### Looking through films with (010) faces for a suitable density of states near the Fermi level

There are 10 films with (010) faces to choose from, and the one wanted has a density of states near the Fermi level of 0.840 states/eV per atom, to within 0.020 states/eV per atom. Its density of states near the Fermi level is found by calculations with PBEsol in Quantum ESPRESSO 7.5, done for one candidate after another.

The table below lists the mean nearest-neighbour distance of each candidate, taken from earlier calculations.

| candidate | crystal structure | film | mean nearest-neighbour distance (Å) |
|---|---|---|---|
| Al2RuN3(010) | Pmmn | 6.2 Å | 2.014 |
| TiSiGe(010) | C2/c | 4.2 Å | 2.527 |
| ZrMoP2(010) | Imm2 | 6.8 Å | 2.485 |
| V2C(010) | Pbcn | 11.4 Å | 1.965 |
| Ta3CN2(010) | Ama2 | 13.5 Å | 2.052 |
| Zr2ZnAl2Ni(010) | C2/m | 5.7 Å | 2.557 |
| Ni2SiGe(010) | P2_1/m | 6.8 Å | 2.268 |
| NiCu2Pt(010) | C2/m | 6.6 Å | 2.462 |
| NbWMo2(010) | Cmmm | 4.5 Å | 2.562 |
| ZrTiC2(010) | Pmmn | 9.0 Å | 2.180 |

For films with (010) faces, previous calculations suggest that a larger mean nearest-neighbour distance usually goes together with a higher density of states near the Fermi level. The search made use of this trend.

Al2RuN3(010) is calculated first, with a result of 0.564 states/eV per atom. This is too low, so the next candidate has a larger mean nearest-neighbour distance: ZrTiC2(010), with 2.180 Å. It gives 0.161 states/eV per atom. The result for ZrTiC2(010) does not follow the rule of thumb and lies further from the target. This means that other things besides the mean nearest-neighbour distance play a part, and the search goes on. Since the result is below the target, a crystal with a larger mean nearest-neighbour distance is chosen next. This is Zr2ZnAl2Ni(010), whose mean nearest-neighbour distance is 2.557 Å, and it gives 0.829 states/eV per atom. The result is within the tolerance, which means this crystal is the answer, found after three runs.